**Screening crystals of space group Fm-3m that contain lead for a target bulk modulus**

The target was a bulk modulus of 26.14 GPa, within 6.00 GPa, and the candidates were 12 crystals of space group Fm-3m that contain lead. I calculated them one at a time with PBEsol in Quantum ESPRESSO 7.5. Values of mean nearest-neighbour distance for all candidates were available from earlier calculations, as follows:

```
candidate	mean nearest-neighbour distance (Å)
Ba2ZrPbO6	2.2628
Li3Pb	2.8641
CaGe2PbO6	2.0543
BaGe2PbO6	2.1012
TiSiPb2O6	2.0132
Sr6SnPbO2	2.7630
Sr2TiPbO6	2.1401
SrGe2PbO6	2.0707
LiRePb2O6	2.0757
TiSnPb2O6	2.1343
SrTi2PbO6	2.1152
BaNb2PbO6	2.1978
```

Among crystals of space group Fm-3m that contain lead, earlier results showed mean nearest-neighbour distance and bulk modulus mostly moving in opposite directions: a larger mean nearest-neighbour distance usually meant a lower bulk modulus. This guided the choice.

I started with BaGe2PbO6, which gave 168.96 GPa. Since the value was too high, I went for Sr6SnPbO2, with a larger mean nearest-neighbour distance of 2.7630 Å. It came out at 47.66 GPa. The result was above the target, so the next candidate needed a larger mean nearest-neighbour distance. I chose Li3Pb (2.8641 Å), which gave 27.36 GPa. The result was within the tolerance, so the search among the crystals ended here after three runs.